The strain along [0001] under uniaxial stress that gives InAlN2 (P3m1) a chosen minimum direct gap

The target is a minimum direct gap of 0.55 eV for InAlN2 (P3m1), within 0.02 eV. The setting to vary is strain along [0001] under uniaxial stress. Each run uses WC in FLEUR. These calculations used fixed structures. They had been relaxed earlier with PBEsol. The settings at which a calculation may be performed are restricted to -1.5, 0, +1.5 and +3 %.

At 0 %, the first run yields 0.66 eV. The value is too high. With one run, the direction is open. A second run at −1.5 % yields 0.76 eV.

Draw a straight line through the last two results. It meets the target near +1.7 %. The closest setting is +1.5 %, which gives 0.55 eV. At +1.5 % the value is 0.55 eV. That is within the tolerance. The search is done after three runs.

The next table gathers the runs. Each row is one run, in the order it was made.

\begin{tabular}{lr}
\hline
strain (\%) & minimum direct gap (eV) \\
\hline
0 & 0.66 \\
-1.5 & 0.76 \\
1.5 & 0.55 \\
\hline
\end{tabular}